The thickness of a film with (110) faces at which the electron affinity of ZnS (zinc blende) reaches 3.456 eV, within 0.020 eV, is sought by calculations with HSE06@PBE in GPAW. All structures had previously been relaxed using PBE. Runs are restricted to 3.9, 5.8, 7.7 and 9.6 Å.

The initial calculation is performed at 3.9 Å and yields 3.056 eV. 7.7 Å was chosen next and gave 3.411 eV. It was selected because the first run, made at an extreme setting, gave a value that was too low, which leaves only the settings on one side.

The direction of the last step was correct, though not sufficient. At 9.6 Å, further along, 3.452 eV is obtained. The target of 3.456 eV is thereby met within the tolerance. No further runs are needed.